At what biaxial strain in the (0001) plane does the band gap of BN (P6_3/mmc) come to 3.84 eV (within 0.02 eV)? To find out, we ran rev-vdW-DF2 calculations in VASP. Only a fixed set of settings is available for runs, namely -4.5, -3, -1.5 and 0 %.

We start at -1.5 % and get 3.60 eV.

That is too low, and from one run we cannot tell which way to go, so the second run is at -4.5 %. It gives 3.84 eV.

This is close enough to the target of 3.84 eV, which ends the search after two runs.